Matching a target elastic constant C12 among crystals of space group R3m

We search 11 crystals of space group R3m for one with an elastic constant C12 of 29 GPa within 3 GPa, calculating the elastic constant C12 with PET-OMAD-S in UPET for one candidate at a time. Earlier calculations provide the mean nearest-neighbour distance for every candidate, as the following table shows.

| candidate | mean nearest-neighbour distance (Å) |
|---|---|
| LiAsSe2 | 2.71 |
| Mg4SiSn3N8 | 1.94 |
| CdHgTeS | 2.61 |
| ScAgSeS | 2.64 |
| Zn3Be2TeS4 | 2.25 |
| Al5In2P7 | 2.39 |
| Al5As2P2N | 2.25 |
| Nb2Ge3C5 | 2.01 |
| In5Sb4P | 2.73 |
| HfTi3CN3 | 2.14 |
| Hg5Te4Se | 2.77 |

In earlier results for crystals of space group R3m, the elastic constant C12 is mostly lower where the mean nearest-neighbour distance is larger. This guides which candidate we examine next.

We start with HfTi3CN3, whose elastic constant C12 comes out at 121 GPa.

To bring the value down, we select In5Sb4P, whose mean nearest-neighbour distance of 2.73 Å is larger, and obtain 29 GPa.

This crystal therefore matches the target of 29 GPa, and the search stops after two runs.